Searching films with (010) faces for a target band gap

Search among 10 films with (010) faces for one with a band gap of 2.5 eV, with a tolerance of 0.1 eV. The band gap of each candidate is calculated in turn, with HSE06 in the unnamed code. Known mean nearest-neighbour distances of the candidates, taken from earlier calculations:

```
candidate	crystal structure	film	mean nearest-neighbour distance (Å)
Mg2CdSeS2(010)	Cmc2_1	10.7 Å	2.4372
NbGaO4(010)	P2/c	11.1 Å	1.8802
Ba2SrS3(010)	Immm	9.3 Å	3.0747
HfO2(010)	Pnma	4.9 Å	2.0051
Mg6Se5S(010)	C2/m	5.7 Å	2.6202
NiWO4(010)	P2/c	11.2 Å	1.8333
CaO2(010)	C2/c	3.5 Å	1.7194
Ag2SiTe3(010)	Cmc2_1	3.8 Å	2.5327
Ga2In2Te5S(010)	Cm	4.2 Å	2.5628
SrCa4O5(010)	C2/m	5.1 Å	2.2908
```

Earlier results for films with (010) faces show that those with a larger mean nearest-neighbour distance mostly have a smaller band gap. This guides the choice among the candidates.

The search starts with CaO2(010), whose band gap comes out at 4.6 eV. The result lies above the target, so the search moves to a larger mean nearest-neighbour distance. SrCa4O5(010), at 2.2908 Å, gives 2.5 eV. This is the crystal we were looking for, so the search stops here.